Search among 15 crystals with the half-Heusler structure for a mean nearest-neighbour distance of 2.81 Å (tolerance 0.02 Å). Each candidate run separately, SevenNet-0 in SevenNet 0.13.0. Listed below: candidates and mean atomic mass (known beforehand).

| candidate | mean atomic mass (u) |
|---|---|
| ScCoTe | 77.2 |
| AgHgO | 108.2 |
| AlGaAu | 97.9 |
| NiMoSi | 60.9 |
| HfPdSn | 134.5 |
| MgCuBi | 98.9 |
| MgHgBi | 144.6 |
| ZrPtSi | 104.8 |
| YHF | 36.3 |
| YRuBi | 133.0 |
| KNaO | 26.0 |
| MnPtSn | 122.9 |
| NaInO | 51.3 |
| PtReSb | 167.7 |
| YNiBi | 118.9 |

Guide for the search: in earlier results for crystals with the half-Heusler structure, mean nearest-neighbour distance mostly rises with mean atomic mass, a higher mean atomic mass going with a larger mean nearest-neighbour distance.

The first candidate, ZrPtSi, gives 2.66 Å. To bring the result up, HfPdSn is calculated next, with a higher mean atomic mass of 134.5 u. It gives 2.84 Å. A line through the last two points gives mean atomic mass near 129.6 u. YRuBi, at 133.0 u, is nearest. Result 2.87 Å. YRuBi moved the result away from the target, against the rule of thumb. Mean atomic mass does not decide alone. Search continues. With the result too high, YNiBi came next because of its lower mean atomic mass (118.9 u). It gave 2.81 Å. Result for YNiBi: 2.81 Å. Within tolerance. Search ends.